Searching indium-doped crystals that contain aluminium for a wanted value of substitution energy

Out of 11 indium-doped crystals that contain aluminium, the aim was to find one with a substitution energy of 0.234 eV, allowing 0.050 eV. Candidates were calculated one after another with PBE in the unnamed plane-wave code. From earlier calculations, the distance to the site's neighbours was available for all candidates, as shown here.

| candidate | crystal structure | defect | mean distance to neighbours (Å) |
|---|---|---|---|
| Mg6AlSn | P-6m2 | In-doped, cell of 24 atoms | 3.17 |
| AlCu | C2/m | In-doped, cell of 30 atoms | 2.84 |
| AlGa5N6 | Cm | In-doped, cell of 48 atoms | 2.12 |
| ScHf3Al12 | P4mm | In-doped, cell of 32 atoms | 2.98 |
| Y3Ti3Al2C2 | P4mm | In-doped, cell of 30 atoms | 3.20 |
| LiAl | Fd-3m | In-doped, cell of 32 atoms | 2.84 |
| AlGaBAs3 | P3m1 | In-doped, cell of 54 atoms | 2.57 |
| AlGa3P4 | Amm2 | In-doped, cell of 32 atoms | 2.53 |
| VAl3 | I4/mmm | In-doped, cell of 36 atoms | 2.82 |
| Al3Ga2 | C2/m | In-doped, cell of 30 atoms | 3.00 |
| SrAl2GaSi | P-3m1 | In-doped, cell of 40 atoms | 2.81 |

The choice was guided by earlier results for indium-doped crystals that contain aluminium: among them, a larger distance to the site's neighbours mostly came with a lower substitution energy. The first candidate was In-doped AlGa5N6, whose substitution energy came out as 1.597 eV. Since the last result was too high, a candidate with a larger distance to the site's neighbours was taken. For In-doped ScHf3Al12 (2.98 Å), 0.514 eV was obtained. From the last two results, a linear estimate gave a distance to the site's neighbours of about 3.20 Å. Of those not yet calculated, In-doped Y3Ti3Al2C2 was nearest at 3.20 Å. It gave -0.183 eV. Drawing a straight line through the last two results, we estimated that the target lay at a distance to the site's neighbours of about 3.07 Å. The closest remaining candidate was In-doped Al3Ga2 (3.00 Å), which gave 0.476 eV. According to a straight line through the two latest points, the target corresponded to a distance to the site's neighbours near 3.07 Å. We chose In-doped Mg6AlSn, whose distance to the site's neighbours of 3.17 Å came closest, and obtained 0.054 eV. After five runs, the search was stopped. The results gathered and the guiding rule placed the distance to the site's neighbours of the wanted crystal between 3.00 Å and 3.17 Å, but no remaining candidate had a value there. Of the crystals computed, In-doped Mg6AlSn came closest, with 0.054 eV.